Calculations with PBE in VASP 6.6.1 were run to find the biaxial strain in the (10-10) plane that brings the volume per atom of ScGaN2 (R-3m) to 10.71 Å³, within 0.01 Å³. For this search, the permitted settings are -0.5, 0, +0.5 and +1 % and no others.

The first run, at +1 %, gives 10.78 Å³. Because stretching a crystal usually gives it more volume, a value that is too high calls for a move toward +0.5 %. The run there gives 10.71 Å³. This lies within the tolerance, and the search ends here.